This entry tracks a search for the thickness of a film with (0001) faces that brings the mean nearest-neighbour distance of Na3Bi (P6_3/mmc) to 3.1359 Å, within 0.0030 Å, using r2SCAN calculations in VASP 6.6.1. Bear in mind that we can only look at 4.8, 9.6, 14.4 and 19.2 Å, since those are the settings for which runs can be done here.

The first run, at 14.4 Å, gives 3.1484 Å. Too high so far, and one point is not enough to choose a direction. The second run, at 4.8 Å, gives 3.0874 Å. Because the target lies between what 4.8 Å and 14.4 Å gave, we chose 9.6 Å, which sits between the two, and got 3.1370 Å. The search is finished: the result lies within the tolerance, reached in three runs.